In this search, the setting that changes is the biaxial strain in the (100) plane, and the goal is an in-plane stress of -4.102 GPa for TiAl (P4/mmm), within 0.500 GPa. All runs use PBE in GPAW 26.7.0. Only the following settings can be computed: -2.4, -1.2, +1.2 and +2.4 %.

At +2.4 %, the starting point, the result is 4.901 GPa. With the current result too high, physics offers a clear hint: more stretching needs more tensile stress. Following that hint, the search moves to -1.2 %, which gives -2.566 GPa. Drawing a straight line through the two most recent results points to about -1.9 %. We take the closest setting, -2.4 %, and get -5.169 GPa. The target of -4.102 GPa falls in the gap between two neighbouring settings, -2.4 % and -1.2 %. Both results stay outside the tolerance, so no setting qualifies. The best available is -2.4 %, giving -5.169 GPa, while a straight-line estimate between the two points to about -1.9 %.